This work finds, by PBEsol calculations with Quantum ESPRESSO, the biaxial strain in the (11-20) plane for which the minimum direct gap of Li2TaSbO6 (R3) equals 3.522 eV to within 0.006 eV. Runs are available at -1.2, 0, +1.2 and +2.4 % and at no intermediate values.

Initially, at -1.2 %, the value is 3.538 eV. Here the first setting, taken from one end of the range, gave too high a result. Consequently, the search moves to +1.2 %, which gives 3.417 eV. The target lies between the results at -1.2 % and +1.2 %, so 0 % is tried next. It gives 3.524 eV. Agreement with the target of 3.522 eV is within the tolerance, which concludes the search after three runs. The interpolated setting for exactly 3.522 eV is about +0.02 %.